Dependence of the mean nearest-neighbour distance of HfO2 (P2_1/c) on biaxial strain in the (001) plane

At what biaxial strain in the (001) plane does the mean nearest-neighbour distance of HfO2 (P2_1/c) come to 2.0691 Å, within 0.0020 Å? Calculations with PBE in VASP 6.6.1 answer this. The runs are restricted to -1.5, -0.75, 0, +0.75 and +1.5 %.

Run one, at 0 %, gives 2.0798 Å. The value so far is too high. Since stretching a crystal usually moves its atoms apart, the next run uses -1.5 %, which gives 2.0577 Å. By a straight line through the two latest runs, the target lies at about -0.73 %, so -0.75 % is next, giving 2.0686 Å. The target of 2.0691 Å is thus met within the tolerance.